We searched among 9 crystals of space group R3m for one with an effective electron mass of 0.69 mₑ, within 0.02 mₑ, calculating the effective electron mass of one candidate at a time with GLLB-SC in GPAW. The structures used here had first been relaxed with a different method, PBEsol. From earlier calculations, the minimum direct gap was available for all candidates, as shown here.

<table>
<tr><th>candidate</th><th>minimum direct gap (eV)</th></tr>
<tr><td>Zn3CdSe3S</td><td>2.2</td></tr>
<tr><td>LiCNO</td><td>8.2</td></tr>
<tr><td>Hf2SiN4</td><td>1.2</td></tr>
<tr><td>BaSrNF</td><td>3.8</td></tr>
<tr><td>BeHgS2</td><td>1.9</td></tr>
<tr><td>GaAlN2</td><td>4.4</td></tr>
<tr><td>NaCNO</td><td>8.4</td></tr>
<tr><td>Ca3AsPO8</td><td>7.5</td></tr>
<tr><td>SiGe4SnN8</td><td>3.2</td></tr>
</table>

The choice was guided by earlier results for crystals of space group R3m: among them, a larger minimum direct gap mostly came with a larger effective electron mass.

The first candidate was Hf2SiN4, whose effective electron mass came out as 0.28 mₑ. The value lay below the target, so the search moved to a larger minimum direct gap. For GaAlN2, with 4.4 eV, the calculation gave 0.24 mₑ. The calculation for GaAlN2 moved the result away from the target. The rule of thumb had not held here, so minimum direct gap could not be the whole story, and we went on. Since the value was below the target, the search moved to a larger minimum direct gap with NaCNO, at 8.4 eV, which gave 0.68 mₑ. This crystal met the target within the tolerance, and the search ended after three runs.